## Finding a target basal-plane lattice thermal conductivity at 300 K among crystals that contain tellurium

Which of 11 crystals that contain tellurium has a basal-plane lattice thermal conductivity at 300 K of 6.05 W/(m K), within 0.30 W/(m K)? The basal-plane lattice thermal conductivity at 300 K is calculated with PET-OMAD-S in UPET, one candidate at a time.

Each candidate's Debye temperature, known from earlier calculations, is shown in the table.

| candidate | structure | elastic Debye temperature (K) |
|---|---|---|
| Zn5Te2Se3 | R3m | 239.97 |
| In2CuAsTe2 | I-4m2 | 200.12 |
| KLiTe | P4/nmm | 205.68 |
| MgHgTe2 | P3m1 | 139.96 |
| Cd6Te3Se2S | P3m1 | 169.02 |
| ZnAg2GeTe4 | I-4 | 177.96 |
| Cd2TeS | R3m | 169.53 |
| Mg2Zn2CdTe5 | I-4m2 | 188.33 |
| CsLiTe | P4/nmm | 137.94 |
| MgCd2Te3 | P3m1 | 156.86 |
| Mg2BeCd2Te5 | R3m | 178.32 |

For crystals that contain tellurium, a higher Debye temperature has mostly gone with a higher basal-plane lattice thermal conductivity at 300 K in earlier results. The choice is guided by that.

For MgHgTe2, the first candidate, the basal-plane lattice thermal conductivity at 300 K is 1.33 W/(m K). Below target, so the search moves to a higher Debye temperature: In2CuAsTe2 at 200.12 K gives 8.40 W/(m K). Drawing a straight line through the last two points suggests a Debye temperature of roughly 180.12 K, so Mg2BeCd2Te5 (178.32 K) is next. It gives 3.89 W/(m K). From the last two results, a straight line points to a Debye temperature near 188.76 K. Running Mg2Zn2CdTe5, at 188.33 K, gives 6.87 W/(m K). No untried candidate has a Debye temperature between 178.32 K and 188.33 K, which is where the results so far and the search rule place the wanted crystal. The search therefore stops here. Of all results, the one for Mg2Zn2CdTe5 came closest, with 6.87 W/(m K).